## Finding the thickness of a film with (110) faces at which ZnTe (zinc blende) reaches a target electron affinity

Which thickness of a film with (110) faces gives ZnTe (zinc blende) an electron affinity of 3.540 eV? We accept results within 0.020 eV. The calculations use Quantum ESPRESSO 7.5 with PBEsol. The available settings are 4.3, 8.6, 13 and 17.3 Å. Runs at any other setting are not possible.

We start at 4.3 Å. The result is 3.045 eV. The first run used the setting at one end of the range, and its result was too low. Only settings on one side remain. The next run uses 13 Å and gives 3.462 eV. The step helped, but too little. A run further on, at 17.3 Å, gives 3.543 eV. The result lies within the tolerance of the target value. We stop.